Task: find the biaxial strain in the (001) plane at which the strain normal to the plane of Na2LiS3 (Amm2) reaches 0.94 %, within 0.10 %. Calculations with PBEsol in GPAW 26.7.0. Runs are available only at -2, -1, +1 and +2 %.

First run at -2 % gives 1.24 %. -1 % was chosen next because a crystal that is stretched in a plane usually gets thinner across it and the value so far is too high. It gives 0.66 %. The two neighbouring settings -2 % and -1 % bracket the target of 0.94 %, yet both results are outside the tolerance, so the search stops here. Nearest result: 0.66 %, for -1 %. Linear estimate of where the target would be reached: -1.5 %.